Which pressure gives Y2GaInO6 (P-6m2) a volume per atom of 12.72 Å³, within 0.02 Å³? To find out, we ran PET-OMAD-S calculations in UPET 0.3.1 at several settings. The available settings for this search are 0, 1.5, 3 and 6 GPa, so the answer has to be taken from these alone.

A first calculation at 0 GPa gives a value of 13.18 Å³.

Because pressure lowers the volume per atom, a result that is too high tells us which side of the range to try next. We therefore choose 3 GPa and obtain 12.94 Å³.

Based on a linear estimate through the last two runs, the target should lie at about 5.7 GPa. At 6 GPa, the nearest available setting, the result is 12.72 Å³.

This lies within the tolerance, which completes the search.